This section follows a search for the biaxial strain in the (100) plane at which the mean nearest-neighbour distance of Cs2Pb2Br3Cl3 (Cm) equals 2.975 Å within 0.001 Å, using LDA in VASP 6.6.1. We cannot choose the setting freely, because runs are possible only at -1.6, -0.8, 0, +0.8 and +1.6 %.

The first run, at 0 %, gives 2.983 Å. Our current result is too high. We know from physics that stretching a crystal usually moves its atoms apart. This points to -1.6 % as the next setting, and the calculation gives 2.968 Å.

From a straight line through the two latest points, the target should lie near -0.85 %. The closest setting available, -0.8 %, yields 2.975 Å. With this value inside the tolerance, the search is complete after three runs.